The search looks among 11 crystals of space group Pm for one with a minimum direct gap of 3.83 eV, to within 0.09 eV. Candidates are calculated one after the other with revPBE in SIESTA 5.4.2. The crystal structures had been relaxed with PBE before these calculations. Already available for all candidates is the mean atomic mass, listed here:

```
candidate   mean atomic mass (u)
Si2GeSn3N8                  42.6
Si2GeN4                     26.4
BaTiSO2                     49.9
KNaTe2H2                    53.2
TaNbV2O10                   38.3
KNaH2Se2                    37.0
ScAlGa2N4                   33.4
Si3Ge3N8                    29.6
KNaH2S2                     21.4
Al3InSb4                    85.4
ZrHfTi2O8                   41.1
```

For crystals of space group Pm, earlier results suggest that the minimum direct gap is mostly smaller where the mean atomic mass is higher. The choice of candidates follows this trend.

The calculation for Al3InSb4, the first candidate, gives 0.77 eV. The value falls short of the target. Next is Si2GeN4, which has a lower mean atomic mass (26.4 u), and it gives 3.82 eV. With this result the target is met, and the search among the crystals is complete.